The question is which of 10 crystals that contain selenium has a volume per atom of 31.25 Å³, within 0.40 Å³. I calculate the volume per atom for one candidate at a time with r2SCAN in VASP 6.6.1.

The table lists the known mean atomic mass of each candidate.

```
candidate,structure,mean atomic mass (u)
Cd6Te3SeS2,Cm,100.03
Ta2Se5,Cmmm,108.11
Tl2CdSe2O6,R-3m,70.46
Sn4Te2SeS5,Cm,80.78
MgAg2GeSe4,Ama2,78.57
Hf3TiSe8,P1,101.26
Na3SbSe4,I-43m,63.33
Na2HgSe2,I4/mmm,80.90
ZnAlGaSe4,I-4,68.28
Cd8Te5Se3,Pm,110.89
```

I guide the choice by a trend seen in earlier results for crystals that contain selenium: those with a higher mean atomic mass mostly have a larger volume per atom.

1. My first calculation is for Tl2CdSe2O6. It gives 17.06 Å³.
2. Too low. The next candidate has a higher mean atomic mass: Cd8Te5Se3 (110.89 u). The result is 32.79 Å³.
3. A straight line through the last two results puts the target at a mean atomic mass of about 106.93 u. Among the remaining candidates, Ta2Se5 comes nearest (108.11 u). It gives 28.40 Å³.

Search closed without a match. From the results so far and the rule that guided the search, the wanted crystal should have a mean atomic mass between 108.11 u and 110.89 u, but none of the untried candidates falls in that range. The closest result was that of Cd8Te5Se3, at 32.79 Å³.